The goal is a lattice parameter c of 11.11 Å for MgZn3O4 (Pm), with a tolerance of 0.05 Å. We vary the share of Zn replaced by Cd and calculate each case with r2SCAN in VASP. Only a fixed set of settings can be run: 0, 16.7, 50, 83.3 and 100 %.

The search begins at 83.3 %, and this run gives 11.47 Å.

Too high. Since one run gives no direction, the next run is at 50 %, and it yields 11.14 Å. We are now within the tolerance, and the search is complete.